# Finding a crystal with a chosen maximum zone-centre phonon frequency without LO shift among crystals that contain lanthanum

Search over 12 crystals that contain lanthanum for a maximum zone-centre phonon frequency without LO shift of 541 cm⁻¹, within 10 cm⁻¹. One MACE-MPA-0 calculation per candidate, run in MACE.

The table lists the bulk modulus of each candidate, taken from earlier calculations.

| candidate | bulk modulus (GPa) |
|---|---|
| CaLaPO (R-3m) | 66.59 |
| La2Al4Ni3Ag3 (Amm2) | 86.73 |
| La2TiCoS6 (P4/mmm) | 82.43 |
| LaInRh2Sn (I4mm) | 65.07 |
| La2Ti2SO5 (P4/mmm) | 142.39 |
| La2ScTiO6 (Fm-3m) | 179.43 |
| LaScRu2O6 (R3) | 145.30 |
| LaYSc2O6 (P-3m1) | 141.62 |
| LaGd3O6 (Pm) | 116.37 |
| La2Al8Ru (P4/mmm) | 79.92 |
| La2Al8Mo (P4/mmm) | 66.38 |
| La2ScInO6 (P2_1/c) | 149.57 |

For crystals that contain lanthanum, earlier results link bulk modulus and maximum zone-centre phonon frequency without LO shift: where the bulk modulus is higher, the maximum zone-centre phonon frequency without LO shift is mostly higher as well. This sets the order of the search.

Run 1, La2Al4Ni3Ag3: 335 cm⁻¹. The result is too low. Moving to a higher bulk modulus, LaYSc2O6 at 141.62 GPa gives 676 cm⁻¹. Linear estimate: target near bulk modulus 119.89 GPa. LaGd3O6, at 116.37 GPa, is closest among those left and gives 535 cm⁻¹. The result is close enough to 541 cm⁻¹, and the search ends with this crystal.